We want the biaxial strain in the (110) plane at which the band gap of Si (diamond) comes to 0.450 eV, give or take 0.009 eV. Calculations with PBE in FLEUR should tell us. The crystal structures had been relaxed beforehand with PBEsol. For this study, runs are limited to 0, +0.75, +1.5 and +2.25 %, with nothing in between.

Our first run is at 0 %. It comes out at 0.575 eV.

Run one was already at the end of the range, and the value was too high. That leaves one direction to go, so the next run used +0.75 %. Result: 0.512 eV.

A straight line through the last two runs reaches the target at about +1.49 %. The nearest available setting is +1.5 %, which gives 0.453 eV.

Good enough: it is inside the tolerance band around 0.450 eV, so no further runs are needed.